**A screen of point defects in crystals that contain carbon by change in volume per atom**

Among 9 point defects in crystals that contain carbon, one was sought with a change in volume per atom of 15.847 %, within 0.300 %. The MS2 calculations, run in GPAW 26.7.0, took one candidate at a time.

For each candidate, the distance to the site's neighbours was known from previous calculations. These values are collected in the following table.

| candidate | crystal structure | defect | mean distance to neighbours (Å) |
|---|---|---|---|
| SnC | P6_3mc | 25% B | 2.2604 |
| Si2GeC3 | P3m1 | Ga-doped, cell of 24 atoms | 2.0587 |
| Ti2W2SiC3 | P-3m1 | 25% Nb | 2.2197 |
| B4C | R-3m | 8.33% Si | 1.9626 |
| TaSiC2 | P3m1 | 25% As | 2.3544 |
| TiSi5C6 | P3m1 | 20% P | 1.8624 |
| ZrTaCN | R3m | 25% Nb, +4.5% biaxial strain in the (0001) plane | 2.3011 |
| SiC | P6_3mc | 25% N | 1.8703 |
| HfTa2NbC4 | Cmmm | 25% Zr | 2.2985 |

Earlier results for point defects in crystals that contain carbon showed that those with a larger distance to the site's neighbours mostly had a larger change in volume per atom, and this guided the choice. First came Ti2W2SiC3 with 25% Nb, and its change in volume per atom turned out to be 0.930 %. That was too low, so the next candidate had a larger distance to the site's neighbours: TaSiC2 with 25% As, with 2.3544 Å. It gave 15.780 %. That was close enough to 15.847 %, so this crystal was the one the search had been looking for. It took two runs.